We look for a crystal among 9 crystals that contain platinum whose elastic constant C44 is 39.14 GPa, to within 4.00 GPa. Candidates are calculated one by one with SevenNet-l3i5 in SevenNet.

We already have the formation energy of every candidate from earlier calculations. These values are:

| candidate | structure | formation energy (eV/atom) |
|---|---|---|
| Cs4PtRhF12 | P-3m1 | −2.243 |
| CuPdPtSn | F-43m | −0.381 |
| Co2PtGe | Heusler | −0.094 |
| CoPtSi4 | P4/mmm | −0.500 |
| FeCo6Pt | P4/mmm | −0.054 |
| FeNi6Pt | P4/mmm | −0.085 |
| Fe8Co7Pt | P4/mmm | −0.088 |
| PdPtSi | P-62m | −0.704 |
| Al5Ni2Cu2Pt | P3m1 | −0.510 |

For crystals that contain platinum, earlier results suggest that a higher formation energy usually comes with a higher elastic constant C44, and the search follows this.

Starting with Al5Ni2Cu2Pt, we obtain 28.32 GPa.

Since the value falls short of the target, CuPdPtSn was taken next because of its higher formation energy of −0.381 eV/atom. The result is 48.57 GPa.

The value is too high, which points to a lower formation energy. The next choice, CoPtSi4 at −0.500 eV/atom, yields 40.43 GPa.

This is the crystal we were looking for, and the search ends here.